For AlN (wurtzite), we look for the biaxial strain in the (10-10) plane at which the band gap comes to 4.169 eV within 0.010 eV. All runs use PBE+D3(BJ) and are done in VASP 6.6.1. Runs can be done at -0.8, 0, +0.8 and +1.6 %, but not at any setting in between or beyond.

A first calculation at 0 % yields 4.239 eV. The value is above the target, but one run alone cannot tell us which way to move. A second run at +0.8 % gives 4.174 eV. That meets the target of 4.169 eV. The search is complete after two runs.